For TaNb3N4 (Pmm2), find the biaxial strain in the (001) plane at which the minimum optical phonon frequency comes to 173 cm⁻¹ within 1 cm⁻¹. Each run is a calculation with PBEsol in GPAW. Runs can be done only at 0, +1.5, +3 and +4.5 %.

Run one is made at 0 % and gives 181 cm⁻¹.

Result of the first run: too high, at an extreme setting. That leaves the settings on one side only. Next: +1.5 %, which gives 173 cm⁻¹.

That result is close enough to the target of 173 cm⁻¹, and the search stops after two runs.